Finding the strain along [001] under uniaxial stress that gives SiO2 (rutile) its target maximum zone-centre phonon frequency without LO shift

This search fixes the strain along [001] under uniaxial stress for which SiO2 (rutile) reaches a maximum zone-centre phonon frequency without LO shift of 918.1 cm⁻¹, give or take 0.6 cm⁻¹. Calculations: PBEsol, VASP 6.6.1. The setup allows runs at 0, +1.5, +3 and +4.5 % and at no other settings.

Starting point +4.5 %. Result: 914.7 cm⁻¹.

At the extreme setting tried first, the value is too low, so only one direction is open. The next run takes +1.5 % and returns 921.8 cm⁻¹.

Drawing a straight line through the last two points puts the target near +3.1 %. At +3 %, the nearest option, we obtain 918.0 cm⁻¹.

The value is close enough to 918.1 cm⁻¹, so the search closes after three runs.